We look for a crystal among 12 crystals of space group Pm that contain sulfur with a shear modulus of 11.60 GPa. A result within 2.00 GPa counts. Each candidate is calculated on its own with PET-OMat-S in UPET 0.3.1.

Below is the volume per atom of each candidate. These numbers are from earlier calculations.

```json
[
  {"candidate": "ZnCu3Se3S", "volume per atom (Å³)": 20.53},
  {"candidate": "Sn2Pb6Se5S3", "volume per atom (Å³)": 28.52},
  {"candidate": "ZrCu2PbS4", "volume per atom (Å³)": 20.34},
  {"candidate": "Al2GaInSe2S4", "volume per atom (Å³)": 25.44},
  {"candidate": "GaAuTeS", "volume per atom (Å³)": 28.52},
  {"candidate": "Nb2InCoS2", "volume per atom (Å³)": 16.72},
  {"candidate": "AlGaInTe2S2", "volume per atom (Å³)": 28.23},
  {"candidate": "Nb2AlCoS2", "volume per atom (Å³)": 15.46},
  {"candidate": "Nb2FeCoS2", "volume per atom (Å³)": 15.11},
  {"candidate": "ScNi6TeC2S", "volume per atom (Å³)": 14.00},
  {"candidate": "Cu3AgAs4S4", "volume per atom (Å³)": 20.71},
  {"candidate": "Nb2GaCoS2", "volume per atom (Å³)": 15.61}
]
```

The choice was guided by earlier results for crystals of space group Pm that contain sulfur. In that group, those with a larger volume per atom mostly have a lower shear modulus. We start with Nb2GaCoS2. The result is 60.20 GPa. Since the result is too high, we look for a larger volume per atom. GaAuTeS has 28.52 Å³. Its result is 7.73 GPa. The last two results give a linear estimate of about 27.57 Å³ for the volume per atom. Among those left, AlGaInTe2S2 is nearest, at 28.23 Å³. It gives 9.00 GPa. That value is too low. We move to a smaller volume per atom and take Al2GaInSe2S4, whose volume per atom is 25.44 Å³. The result is 12.35 GPa. This is within the tolerance of the target. So this is the crystal we were looking for.